Selecting a crystal by effective hole mass among crystals with the rock-salt structure

Question: which of the 10 crystals with the rock-salt structure has an effective hole mass of 0.368 mₑ, within 0.030 mₑ? The effective hole mass is calculated with PBEsol in FLEUR, one candidate at a time. All structures were first relaxed with r2SCAN.

Values of band gap from earlier calculations are as follows.

```
candidate  band gap (eV)
NaBr                 4.1
MgSe                 1.8
NaCl                 5.0
SrO                  3.2
RbI                  3.7
AgCl                 0.7
CaO                  3.6
CsF                  5.3
CaSe                 2.0
KI                   3.8
```

Among crystals with the rock-salt structure, a larger band gap has mostly gone with a larger effective hole mass in earlier results. The choice of candidate follows this trend.

For NaBr, the first candidate, the effective hole mass is 0.959 mₑ.

The result exceeds the target. Next: MgSe, whose band gap is smaller (1.8 eV). Result: 0.340 mₑ.

This meets the target of 0.368 mₑ, so the search ends with this crystal.